## Finding the strain along [100] under uniaxial stress at which TaNbAl2N4O2 (P1) reaches a target volume per atom

At what strain along [100] under uniaxial stress is the volume per atom of TaNbAl2N4O2 (P1) 16.436 Å³, to within 0.010 Å³? We find out with PBE calculations in the unnamed plane-wave code. Runs are possible only at -2.4, -1.6, -0.8 and 0 %.

A run at 0 % opens the search with 16.560 Å³.

With the value too high, the search turns to −1.6 %, because stretching a crystal usually gives it more volume. The run gives 16.434 Å³. The value falls within the tolerance. No further run is needed.